The question here is which of 15 crystals of four elements has a band gap of 6.20 eV, to within 0.10 eV. We calculate the band gap for one candidate at a time with r2SCAN+D3(BJ) in VASP 6.6.1. Before these calculations, all structures had been relaxed using PBEsol. The table below gives the mean atomic mass of each candidate, which is already known.

| candidate | structure | mean atomic mass (u) |
|---|---|---|
| Mg4AsNCl2 | I-4m2 | 32 |
| NaLi5Br2Cl4 | C2/m | 30 |
| Al3InSb2As2 | Fmm2 | 74 |
| GaInAsP | I2_12_12_1 | 73 |
| In4SbAs2P | Pm | 95 |
| AlGa2AsN2 | P3m1 | 45 |
| In2AgAu11Sn2 | I4/mmm | 171 |
| CdCu2SiTe4 | I-42m | 97 |
| Na3SbAs2Cl2 | Fmm2 | 51 |
| AlInBiP | Pmm2 | 95 |
| Cu2PbAsP | P4mm | 88 |
| In2SiGeO7 | Cm | 40 |
| CdHgSeS | P3m1 | 106 |
| Li2CdGeO4 | Pmn2_1 | 33 |
| Ga3SbAsP | P3m1 | 73 |

The choice is guided by earlier results for crystals of four elements, in which candidates with a higher mean atomic mass mostly have a smaller band gap.

The search begins with AlInBiP, giving 0.00 eV.

Too low, then, so we look for a lower mean atomic mass and pick NaLi5Br2Cl4 (30 u). The result is 6.23 eV.

This is the crystal in question, found after two runs.